This section determines the strain along [010] under uniaxial stress that brings the mean nearest-neighbour distance of ZrHfN (Cmmm) to 2.2108 Å, to within 0.0008 Å, using PBEsol as implemented in VASP 6.6.1. Calculations are available only at the settings -2, -1, 0, +1 and +2 %.

Starting at 0 %, the calculation produces 2.2252 Å. It is established that stretching a crystal usually moves its atoms apart. Since the value so far is too high, the search moved to -1 %, where the calculation gave 2.2208 Å. The last run came closer but fell short, so the setting is moved further, to -2 %. This gives 2.2110 Å. Since this value is within the tolerance of the target value, no further runs are needed.